PET-OMAD-S calculations in UPET, one candidate at a time, are used to find which of 9 crystals of 5 elements reaches a mean nearest-neighbour distance of 1.84 Å within 0.03 Å. Known values of mean atomic mass for all candidates are given below.

```json
[
  {"candidate": "Y2Sc2AlIn3N8 (P2)", "mean atomic mass (u)": 46.95},
  {"candidate": "Mg4Cd4Te3SeS4 (Imm2)", "mean atomic mass (u)": 71.05},
  {"candidate": "KSrCO3F (P-6m2)", "mean atomic mass (u)": 29.39},
  {"candidate": "HfSiGe3SnN8 (Pm)", "mean atomic mass (u)": 46.80},
  {"candidate": "Al3Ga3Sb2As2P2 (Pc)", "mean atomic mass (u)": 62.12},
  {"candidate": "CsKScAgCl6 (F-43m)", "mean atomic mass (u)": 53.75},
  {"candidate": "ZrHfTi2Si4Ge4 (C2)", "mean atomic mass (u)": 64.03},
  {"candidate": "Al3GaSbAs2P (Pm)", "mean atomic mass (u)": 56.66},
  {"candidate": "Ga2In2Bi2SbAs (R3m)", "mean atomic mass (u)": 122.97}
]
```

Earlier results show that crystals of 5 elements with a higher mean atomic mass mostly have a larger mean nearest-neighbour distance. The selection follows this trend.

The first candidate, Mg4Cd4Te3SeS4, gives 2.55 Å.

The result exceeds the target. Next is KSrCO3F, with a lower mean atomic mass of 29.39 u, which yields 1.83 Å.

This crystal fulfils the requirement, and the search is complete after two runs.